Search among 13 crystals that contain chlorine for one with a band gap of 5.3 eV, with a tolerance of 0.2 eV. The band gap of each candidate is calculated in turn, with PW91 in SIESTA. Known formation energies of the candidates, taken from earlier calculations:

```
candidate             structure  formation energy (eV/atom)
Ta2Cl                      C2/m                     −0.0909
Cs2Ge2Br3Cl3              P-4m2                     −1.4259
Cs2SnPbBr3Cl3                Pm                     −1.7090
Cs2Pb2Br3Cl3               Amm2                     −1.7465
BaZrPCl                     R3m                     −1.4284
BaHfPCl                     R3m                     −1.3125
Li4AgCl5                   Immm                     −1.7939
CsGeCl3        cubic perovskite                     −1.5733
Na3BrCl2                  P-6m2                     −1.9794
Cs2HgPdICl5                I4mm                     −1.3154
CsPbCl3        cubic perovskite                     −1.7369
Rb4AgCl5                   Immm                     −1.9213
CaCl2                      Pnnm                     −2.6145
```

Earlier results for crystals that contain chlorine show that those with a higher formation energy mostly have a smaller band gap. This guides the choice among the candidates.

1. For Cs2SnPbBr3Cl3, the first candidate, the calculated band gap is 1.3 eV.
2. Below target, so the next pick is Na3BrCl2, whose formation energy, −1.9794 eV/atom, is lower. Result: 4.0 eV.
3. The result lies below the target, so the search moves to a lower formation energy. CaCl2, at −2.6145 eV/atom, gives 5.3 eV.

That matches the target within tolerance, and the search ends with this crystal.